Which of 11 crystals of space group C2 has a band gap of 5.738 eV, within 0.200 eV? Candidates were calculated one at a time with r2SCAN in VASP. Before these calculations, the structures had been relaxed with LDA.

Each candidate's mean atomic mass, known beforehand, is given in the table below.

```
candidate   mean atomic mass (u)
ScSbTe3                    109.9
Al3Hg5                     135.5
Tl2Cu2Se3S                 100.6
MgV2CdO7                    31.9
SiGeO4                      27.5
In2Cu2Se3S                  78.2
Mg8S3O5                     23.2
Si3GeO8                     23.7
ScInSi2O7                   29.8
V2CdCuO7                    35.4
Li2S3N2O3                   18.6
```

For crystals of space group C2, a higher mean atomic mass had mostly gone with a smaller band gap in earlier results, and this was used to decide which candidate to try.

For Al3Hg5, the first candidate, the band gap came out as 0.000 eV. The value was below the target. A lower mean atomic mass was needed, and Si3GeO8, at 23.7 u, gave 5.697 eV. This crystal met the target within the tolerance, so the search ended here.